Using Quantum ESPRESSO 7.5 with LDA, candidates among 8 crystals that contain indium are calculated one by one until one has a bulk modulus of 200.03 GPa, within 6.00 GPa.

From previous calculations, the formation energy of each candidate is listed below.

| candidate | structure | formation energy (eV/atom) |
|---|---|---|
| In2AsP | I-42d | -0.21 |
| NaInSi | P4/nmm | 0.04 |
| Sc3InN | Pm-3m | -1.37 |
| Sc2AlInN4 | P2/m | -1.46 |
| HfInPd2 | Heusler | -0.75 |
| Li5InTeN2 | P4/mmm | -0.55 |
| In3As2P | I-4m2 | -0.20 |
| LiInO | P4/mmm | -1.34 |

Guide for the choice: in earlier results for crystals that contain indium, a higher formation energy mostly comes with a lower bulk modulus.

1. First candidate: Li5InTeN2, with a bulk modulus of 50.73 GPa.
2. The result is below target. Next comes Sc2AlInN4, whose formation energy is lower at -1.46 eV/atom, and it gives 226.54 GPa.
3. A straight line through the last two results puts the target at a formation energy of about -1.32 eV/atom. Nearest among those left is LiInO (-1.34 eV/atom), which gives 88.20 GPa.
4. The last two results, joined by a straight line, point to a formation energy of about -1.44 eV/atom. Taking Sc3InN, at -1.37 eV/atom, gives 124.29 GPa.

Stopping here. Between -1.46 eV/atom and -1.37 eV/atom is where the formation energy of the wanted crystal should be, judging by the results and the search rule, yet every remaining candidate falls outside that range. Sc2AlInN4 came closest, with 226.54 GPa. The target was 200.03 GPa.